## Which biaxial strain in its plane brings the electron affinity of ZrS2 (single layer) to a set value

We look for the biaxial strain in its plane that brings the electron affinity of ZrS2 (single layer) to 5.214 eV, allowing a deviation of 0.010 eV. The runs are PBE calculations carried out in VASP 6.6.1. Calculations are available only at -2, -1, 0, +1 and +2 %, so the answer has to be chosen from among these settings.

Starting at 0 %, the result is 5.263 eV. This is too high, and with a single run it is not clear which way to go, so a second run is made at +2 %. It gives 5.169 eV. On a straight line through the last two points, the target lies at about +1.0 %. The closest setting we can use is +1 %, and there the result is 5.216 eV. The search is finished after three runs, since 5.216 eV at +1 % meets the target of 5.214 eV.